## Ionisation energy of Ga2In2As3P (R3m) as a function of thickness of a film with (11-20) faces

Calculations with LDA in VASP are used to find the thickness of a film with (11-20) faces that gives Ga2In2As3P (R3m) an ionisation energy of 5.145 eV, with a tolerance of 0.020 eV. Runs are available at 4.1, 6.1, 8.2 and 10.2 Å and at no intermediate or further settings.

The first calculation is done at 6.1 Å and gives 5.234 eV. The first value exceeds the target. To find which way to go, 10.2 Å is tried next, which gives 5.138 eV. This meets the target within the tolerance. The search stops here, with two runs made in total.